### Crystals of space group P4_32_12 screened for a target volume per atom

Calculations with PET-OMAD-S (UPET) were run on one candidate after the other to find which of 11 crystals of space group P4_32_12 has a volume per atom of 20.28 Å³, with a tolerance of 1.00 Å³.

The mean atomic mass is already known for every candidate and is listed below.

\begin{tabular}{lr}
\hline
candidate & mean atomic mass (u) \\
\hline
Ge & 72.6 \\
SiO2 & 20.0 \\
Ba3Si2 & 93.6 \\
SeO2 & 37.0 \\
TeO2 & 53.2 \\
Ba3Pb2 & 165.3 \\
SO2 & 21.4 \\
CO2 & 14.7 \\
Ba3Ge2 & 111.5 \\
Ba3Sn2 & 129.9 \\
Cu2S & 53.1 \\
\hline
\end{tabular}

Among crystals of space group P4_32_12, a higher mean atomic mass has mostly gone with a larger volume per atom in earlier results, and the choice of candidates follows this trend.

The first candidate is SiO2, with a calculated volume per atom of 14.85 Å³. Since the value is below the target, the next choice is SeO2, whose mean atomic mass is higher at 37.0 u. The result is 14.20 Å³. Contrary to the rule of thumb, the value for SeO2 lies further from the target, which indicates that the mean atomic mass alone does not decide the outcome. Since the value falls short, a candidate with a higher mean atomic mass comes next. That is Ge (72.6 u), which gives 20.24 Å³. This crystal is therefore the one sought, and the search ends here.